Which of 10 crystals that contain titanium has a density of states near the Fermi level of 0.79 states/eV per atom, within 0.02 states/eV per atom? Candidates are calculated one by one with HSE06 in VASP 6.6.1. Structures were relaxed beforehand with r2SCAN. Mean atomic mass, already available, per candidate:

| candidate | structure | mean atomic mass (u) |
|---|---|---|
| TiPt | R-3m | 121.5 |
| Zr2TiTaN2 | Amm2 | 73.2 |
| HfTiMo2N2 | Pm | 74.4 |
| Ti4CN | Cmmm | 36.2 |
| TiPdSi | P-62m | 60.8 |
| HfTiCN | R3m | 63.1 |
| Ti4CN3 | Cmmm | 30.7 |
| TiRh | P4/mmm | 75.4 |
| Ti2WSiC4 | P3m1 | 44.5 |
| TiIrSi | P-62m | 89.4 |

Among crystals that contain titanium, earlier results link a higher mean atomic mass to a higher density of states near the Fermi level in most cases. The search uses this to pick the next candidate.

The first crystal calculated is TiIrSi, with a density of states near the Fermi level of 0.36 states/eV per atom. The result is below target, so TiPt, with a higher mean atomic mass of 121.5 u, is next. It gives 0.80 states/eV per atom. The result is close enough to 0.79 states/eV per atom, so this crystal is the one. Search finished.